Calculations with PBEsol, run in the unnamed plane-wave code, are used to locate the biaxial strain in the (001) plane at which the in-plane stress of Ge2SnN4 (Imma) comes to 4.85 GPa, with a tolerance of 0.60 GPa. Calculations are available at -2, -1, +1 and +2 % and at no other settings.

The search opens with a run at +1 %, which gives 3.38 GPa.

It is known that more stretching needs more tensile stress. Given a value that is too low, the search turns to +2 %, where the result is 6.45 GPa.

Between +1 % and +2 %, two adjacent settings, the target of 4.85 GPa is passed, but both results miss it by more than the tolerance. Of these, +1 % comes nearest, at 3.38 GPa. Linear interpolation places the target at about +1.5 %.